In this protocol the volume per atom of 13 crystals of space group Imm2 is calculated one crystal after the other with PBEsol in VASP until one of them reaches 22.6 Å³ within 0.7 Å³.

For every candidate the mean atomic mass is known in advance, and it is given in the table below.

```
candidate     mean atomic mass (u)
In2Sb2Te3Se3                109.29
GeSn4C                       93.25
Ti2SO                        35.95
AlGa4In2P7                   53.74
Ba2Si3Ge                     71.92
HfTa2W2C5                    96.81
Co3Ni                        58.87
SrCaBi                      112.23
Al6InAs2N5                   35.47
Zr2Pb4Sb2O13                 69.66
Ga2SeS2                      56.51
ZnCdHgS3                     79.09
LuScAl2O6                    36.99
```

For crystals of space group Imm2, earlier results indicate that a higher mean atomic mass mostly comes with a larger volume per atom, so the next candidate is picked accordingly.

The search starts with AlGa4In2P7, whose volume per atom is calculated to be 21.6 Å³.

This is too low, so the next candidate should have a higher mean atomic mass. We choose Ga2SeS2, whose mean atomic mass is 56.51 u, and obtain 22.1 Å³.

The crystal therefore matches the target within the tolerance and is the one the search was looking for.